### A search over the pressure for a chosen density of In (I4/mmm)

This search aims to find the pressure at which In (I4/mmm) attains a density of 7.5 g/cm³, to within 0.1 g/cm³, using PBE calculations in VASP. Only the settings 0, 2, 4 and 8 GPa were available for the calculations, and any answer must be drawn from them.

Starting at 0 GPa, the calculation returns 6.9 g/cm³. The value so far was too low. Because pressure raises the density, the next run used 4 GPa, which gave 7.6 g/cm³. The value is therefore acceptable, and the search concludes after two runs in total. By interpolation between the runs, the setting for exactly 7.5 g/cm³ is about 3.43 GPa.